# Selection of crystals of two elements by density

For 12 crystals of two elements, the density is calculated successively with PBE+D3(BJ) in GPAW 26.7.0 until one is found with a value of 6.4 g/cm³, within 0.2 g/cm³. The mean atomic mass of each candidate is already known and is listed in the following table.

| candidate | structure | mean atomic mass (u) |
|---|---|---|
| TiS2 | CdI2 type | 37 |
| GaAs | zinc blende | 72 |
| MgS | rock salt | 28 |
| SiO2 | R32 | 20 |
| SnO2 | P4_2/mnm | 50 |
| NiSe | NiAs type | 69 |
| Al2O3 | P-6m2 | 20 |
| WS2 | P6_3/mmc | 83 |
| MgSe | zinc blende | 52 |
| MoSi2 | I4/mmm | 51 |
| ScAs | rock salt | 60 |
| NdN | rock salt | 79 |

The choice of candidates rests on earlier findings for crystals of two elements, according to which their mean atomic masses and densities mostly increase together. The initial candidate, Al2O3, gives a value of 3.2 g/cm³. Because this value is below the target, the next calculation concerns MoSi2, whose mean atomic mass is higher, at 51 u. It returns 6.4 g/cm³. The result matches the target of 6.4 g/cm³, so this crystal is the one sought, found after two runs.